At what strain along [100] under uniaxial stress does the density of Sc3InN4 (P2_1/m) reach 5.415 g/cm³ within 0.005 g/cm³? Runs with r2SCAN in VASP settle this. Calculations are available only at -1.5, -0.75, 0, +0.75 and +1.5 %, so the answer must be chosen from these settings.

Starting at 0 % gives 5.390 g/cm³. The value so far is too low. Since stretching a crystal usually lowers its density, the next run uses -1.5 %, which gives 5.436 g/cm³.

A linear estimate places the target at about -0.82 %. At -0.75 %, the nearest available setting, the result is 5.413 g/cm³. This agrees with the target of 5.415 g/cm³ within the tolerance, so the search ends after three runs.